## Screening crystals that contain strontium for a chosen formation energy

Which of these 9 crystals that contain strontium has a formation energy of −0.81 eV/atom? We accept anything within 0.10 eV/atom and check candidates one by one with r2SCAN calculations in GPAW 26.7.0.

The mean atomic mass is known for each crystal on the list:

| candidate | structure | mean atomic mass (u) |
|---|---|---|
| SrPd2AsP | I4mm | 81.3 |
| BaSrTiNbO6 | Pmmm | 46.2 |
| SrHfO3 | cubic perovskite | 62.8 |
| SrAg2BiP | I4mm | 108.7 |
| SrTiAl2O6 | R32 | 28.5 |
| BaSrS3 | I4_1md | 64.2 |
| BaSrH3Se6N | P-62c | 59.7 |
| SrZrPI | R3m | 84.2 |
| Sr2ZrRuO6 | I4/m | 46.4 |

Among crystals that contain strontium, earlier results show that a higher mean atomic mass mostly comes with a higher formation energy. This guides which candidate we try next. Starting with BaSrTiNbO6, the formation energy is −3.27 eV/atom. As the result falls short of the target, SrPd2AsP, with a higher mean atomic mass of 81.3 u, is calculated next and gives −0.86 eV/atom. That matches the target of −0.81 eV/atom, and we can stop after two runs.